We have 8 crystals that contain hafnium and want one whose elastic constant C11 is 115.62 GPa, give or take 7.00 GPa. The elastic constant C11 is calculated with the chgnet package at the CHGNet 0.3.0 level, one crystal at a time.

Before we begin, it helps to look at the volume per atom of each candidate, known from earlier calculations.

```
candidate     structure  volume per atom (Å³)
BaHfSO2          P4/mmm                18.380
Hf2TiNbO8         P-42m                10.918
HfRh3B            Pm-3m                14.067
Hf2AgSbO6            R3                15.237
HfSO              P2_13                15.449
HfCo          CsCl type                15.787
Sr3HfSn2O9       P4/mmm                14.038
HfZn2       cubic Laves                16.599
```

We can use earlier results for crystals that contain hafnium here: those with a larger volume per atom mostly have a lower elastic constant C11, so this guides the choice. Our first calculation is for HfZn2, and it gives 107.36 GPa. We are below the target, so we go to HfSO, whose volume per atom is smaller at 15.449 Å³. This gives 111.92 GPa. The result is near enough to 115.62 GPa, and this crystal is the one we wanted.